## The effective hole mass of crystals that contain aluminium and the search for a target value

The question is which of 11 crystals that contain aluminium reaches an effective hole mass of 0.410 mₑ, with a tolerance of 0.050 mₑ. PBE calculations in VASP test one candidate at a time. The table lists the band gap for each candidate, taken from earlier calculations.

\begin{tabular}{lrr}
\hline
candidate & structure & band gap (eV) \\
\hline
Al2InSbAs2 & Imm2 & 0.31 \\
Zn3AlGaO6 & R3m & 1.20 \\
Al2Ga2InAs5 & Imm2 & 0.42 \\
AlGa4As5 & R3m & 0.36 \\
Al5SbAsP3 & P1 & 1.37 \\
Al2BP3 & Pm & 0.92 \\
YAlO3 & R-3c & 5.04 \\
Zn2Al2CdO6 & R3m & 0.73 \\
Al3In2As3N8 & Pm & 0.80 \\
LaSc2AlO6 & P3m1 & 3.04 \\
Al4GaBN6 & Cm & 3.46 \\
\hline
\end{tabular}

The choice rests on earlier results for crystals that contain aluminium, in which a larger band gap mostly comes with a larger effective hole mass.

Zn2Al2CdO6 comes first. Its effective hole mass is 1.245 mₑ. The result is too high. Next is Al2InSbAs2, whose band gap is smaller at 0.31 eV, and it gives 0.087 mₑ. A straight line through the last two results puts the target at a band gap of about 0.43 eV. Of those left, Al2Ga2InAs5 comes nearest (0.42 eV), and it gives 0.340 mₑ. Going by the results so far and the rule that guided the search, the wanted crystal should have a band gap between 0.42 eV and 0.73 eV. None of the untried candidates lies in that range, so the search ends here. The closest result came from Al2Ga2InAs5, with 0.340 mₑ.